Pressure and the lattice parameter a of TaNbC2 (P-6m2)

The aim of this series of runs is to find the pressure at which the lattice parameter a of TaNbC2 (P-6m2) reaches 3.0802 Å, within 0.0030 Å. Each run is an optB88-vdW calculation in CP2K. Runs can be carried out at 0, 5, 10 and 20 GPa and at no other settings.

The first run, at 0 GPa, gives 3.1120 Å.

The result up to here was too high. Given that pressure usually shortens the lattice parameters, the appropriate next setting was 5 GPa, and it gave 3.0952 Å.

A linear estimate from the last two runs places the target near 9.5 GPa, so the next run is made at the nearest available setting, 10 GPa. It yields 3.0795 Å.

The target is reached at 10 GPa, with 3.0795 Å. This took three runs in all.